I look for the biaxial strain in the (0001) plane at which the mean nearest-neighbour distance of BN (P-6m2) comes to 1.436 Å, within 0.002 Å, using rev-vdW-DF2 in Quantum ESPRESSO. Only the settings -1, 0, +1 and +2 % can be calculated here.

Starting at 0 %, I get 1.450 Å. Because stretching a crystal usually moves its atoms apart and the current value is too high, the next setting to try is -1 %. It gives 1.436 Å. It meets the target of 1.436 Å within the tolerance, so I made no further runs.